We searched among 10 crystals that contain magnesium for one with a minimum direct gap of 1.880 eV, within 0.100 eV, calculating the minimum direct gap of one candidate at a time with r2SCAN in VASP.

Each candidate's volume per atom had been calculated earlier. The values were as follows.

\begin{tabular}{lr}
\hline
candidate & volume per atom (Å³) \\
\hline
MgZn4O5 (P6\_3mc) & 11.860 \\
Mg3ZnSeS3 (Pm) & 22.665 \\
Ba2MgGe2O7 (P-42\_1m) & 16.301 \\
MgZnCd2Te4 (P3m1) & 33.215 \\
Mg3Te2Se (P3m1) & 31.080 \\
Mg3PbS4 (R3m) & 25.205 \\
Mg3HgO4 (Cmmm) & 10.736 \\
NaLiMg2F6 (Amm2) & 10.243 \\
Mg4TiSnO8 (F-43m) & 10.866 \\
Mg3SiGe2N6 (C2/m) & 9.063 \\
\hline
\end{tabular}

For crystals that contain magnesium, earlier results indicated that a larger volume per atom mostly went with a smaller minimum direct gap. We used this to choose among the candidates.

We began with Mg3SiGe2N6 and obtained 3.511 eV. Being too high, the result led to the choice of Ba2MgGe2O7, a crystal with a larger volume per atom of 16.301 Å³, which yielded 4.474 eV. For Ba2MgGe2O7, the result went the wrong way despite the rule of thumb. Clearly volume per atom was not all that mattered, and the search continued. Since the last result was too high, a candidate with a larger volume per atom was taken. For Mg3PbS4 (25.205 Å³), 1.935 eV was obtained. This crystal fell within the tolerance, so the search was complete after three runs.